The goal is a minimum direct gap of 2.4 eV, to within 0.1 eV, among 10 crystals of space group I-4m2. Candidates are calculated one after another with PBEsol in ABINIT. Structures were relaxed beforehand with PBE.

For all candidates, the mean atomic mass is known in advance:

| candidate | mean atomic mass (u) |
|---|---|
| GeSnO4 | 43 |
| Zn4CdS5 | 53 |
| ZnPb2Se2S | 112 |
| Zn4PbS5 | 63 |
| HfTiO4 | 48 |
| LaNbSi2O8 | 35 |
| Mg2ZnSe2S | 51 |
| ZnCd2Se2S | 80 |
| Zn4CdTe5 | 101 |
| AlGa2P3 | 43 |

Guide for the choice: in earlier results for crystals of space group I-4m2, the minimum direct gap was mostly smaller where the mean atomic mass was higher.

Starting with GeSnO4, the minimum direct gap comes out at 1.5 eV.

The value falls short of the target, so the next candidate has a lower mean atomic mass. LaNbSi2O8, at 35 u, gives 2.4 eV.

That is the crystal sought. Search complete after two runs.